We screen 9 crystals of space group Imm2 for a mean nearest-neighbour distance of 2.4602 Å, within 0.0200 Å, calculating one candidate after another with PBE in CP2K. For all candidates, the mean atomic mass is known beforehand:

| candidate | mean atomic mass (u) |
|---|---|
| SiGe2 | 57.78 |
| Ga2InSb2As | 95.45 |
| SiGe5 | 65.21 |
| AlGaInN3 | 42.26 |
| AlGa3InAs5 | 72.56 |
| La2Pt2SiGe | 128.12 |
| YGa3InN5 | 48.29 |
| NbVP2 | 51.45 |
| Mg2SiH2O5 | 15.87 |

The choice is guided by earlier results for crystals of space group Imm2: where the mean atomic mass is higher, the mean nearest-neighbour distance is mostly larger as well.

We start with Ga2InSb2As, which gives 2.5968 Å.

To lower the result, AlGa3InAs5 is chosen for its lower mean atomic mass of 72.56 u. It gives 2.5157 Å.

A straight line through the last two results puts the target at a mean atomic mass of about 56.90 u. Of those left, SiGe2 comes nearest (57.78 u) and gives 2.4375 Å.

The last two results, joined by a straight line, point to a mean atomic mass of about 62.07 u. The nearest candidate left is SiGe5 (65.21 u), which gives 2.4558 Å.

The result meets the target of 2.4602 Å within tolerance, and the search ends with this crystal after four runs.